We look for a crystal among 10 crystals that contain tellurium whose band gap is 1.27 eV, within 0.03 eV. The band gap is calculated with HSEsol, using VASP, for one candidate after the other. The structures used here come from an earlier relaxation with PBE+D3(BJ), not with the method of the present calculations.

For every candidate, the mean atomic mass is already known. It is given in the following table.

```
candidate     structure  mean atomic mass (u)
AlGaIn2TeSe3         Cm                  86.4
In4TeSe2S          P3m1                  97.1
Bi4Te3Se3          P2/m                 145.6
CuTe2Cl          P2_1/c                  88.5
CuTe2I           P2_1/c                 111.4
GaInTe2             R3m                 109.9
CuTe2Br          P2_1/c                  99.7
W2Mo2TeSe7           Pm                 103.3
BiSbTe3          P2_1/m                 142.7
Bi2Te2O          P4/nmm                 137.8
```

The choice of candidate is guided by earlier results for crystals that contain tellurium, in which a higher mean atomic mass mostly came with a smaller band gap.

We begin with In4TeSe2S. Its band gap comes out as 0.82 eV.

The value lies below the target. We therefore choose a crystal with a lower mean atomic mass, namely AlGaIn2TeSe3 (86.4 u), which gives 1.28 eV.

This crystal is the one we were looking for, so the search ends after two runs.